This search looks for a crystal with a minimum direct gap of 2.28 eV, within 0.10 eV, among 10 crystals that contain arsenic. Each candidate is calculated separately with PBEsol as implemented in VASP. Geometries were taken from a prior relaxation with PBE. The candidates and their known mean atomic mass are listed below.

| candidate | structure | mean atomic mass (u) |
|---|---|---|
| Al4GaAs4P | R3m | 51 |
| Li3As | P6/mmm | 24 |
| Al3AsP2 | I-4m2 | 36 |
| Al5AsP4 | R3m | 33 |
| K2TiAs2 | Ibam | 55 |
| Al2AsP | Cm | 40 |
| Mg2As2O7 | C2/m | 28 |
| CuAsSe2 | R3m | 74 |
| AlInAsP | R3m | 62 |
| SiAs2O5 | Cmc2_1 | 32 |

The selection relies on a trend seen in earlier results for crystals that contain arsenic: a higher mean atomic mass mostly accompanies a smaller minimum direct gap.

The first candidate is Mg2As2O7, with a calculated minimum direct gap of 3.12 eV.

This is above the target, so a crystal with a higher mean atomic mass is taken next: Al2AsP, with a mean atomic mass of 40 u. It gives 1.63 eV.

A straight line through the last two results places the target at a mean atomic mass of about 35 u. Of the remaining candidates, Al3AsP2 comes closest, at 36 u, and gives 1.77 eV.

With the value too low, the next choice is SiAs2O5, whose mean atomic mass of 32 u is lower. The calculation gives 3.37 eV.

A linear estimate from the last two results puts the target near a mean atomic mass of 35 u. The nearest remaining candidate is Al5AsP4 (33 u), which yields 2.22 eV.

The result agrees with the target of 2.28 eV within the tolerance, and this crystal is therefore the one that was sought.